The aim is to find, among 12 crystals that contain lithium, a crystal whose maximum zone-centre phonon frequency without LO shift is 391.3 cm⁻¹ within 10.0 cm⁻¹. Each candidate is calculated in turn with MACE-MPA-0 in MACE.

Each candidate comes with a known mean atomic mass:

\begin{tabular}{lrr}
\hline
candidate & structure & mean atomic mass (u) \\
\hline
Li2ZnSiSe2S2 & C2 & 41 \\
KLiTaNbO6 & R3 & 42 \\
Li3Ga & Fm-3m & 23 \\
LiGaAsI & R3m & 70 \\
LiGaAgPt & F-43m & 95 \\
LiCrAsI & P3m1 & 65 \\
NaLiMn2O4 & P2/m & 25 \\
LiInS2 & R3m & 46 \\
Li6MnCl8 & Fm-3m & 25 \\
Li2SnO3 & Cmc2\_1 & 30 \\
SrLi2Ta2Te7 & I4/mmm & 113 \\
NaLiMn2Te4 & Pm & 81 \\
\hline
\end{tabular}

For crystals that contain lithium, earlier results show that the maximum zone-centre phonon frequency without LO shift is mostly lower when the mean atomic mass is higher, so the next candidate is chosen with that in mind.

1. The search starts with NaLiMn2O4, which gives 562.3 cm⁻¹.
2. That lies above the target. Choosing a higher mean atomic mass leads to LiInS2, at 46 u, which gives 390.0 cm⁻¹.

Its result matches the target of 391.3 cm⁻¹ within the tolerance, and the search stops after two runs.